The aim is to find the pressure that brings the density of NbSnS2 (P6_3/mmc) to 5.906 g/cm³, to within 0.020 g/cm³. Calculations use PBEsol in VASP 6.6.1. Runs can only be done at 0, 1.5, 3, 4.5 and 6 GPa.

At 0 GPa, the first result is 5.628 g/cm³.

So far the result is too low. Given that pressure raises the density, 1.5 GPa is the natural next step, and it gives 5.726 g/cm³.

Drawing a straight line through the last two points puts the target near 4.3 GPa. We run the closest available setting, 4.5 GPa, and get 5.907 g/cm³.

This lies within the tolerance of the target, so the search ends after three runs.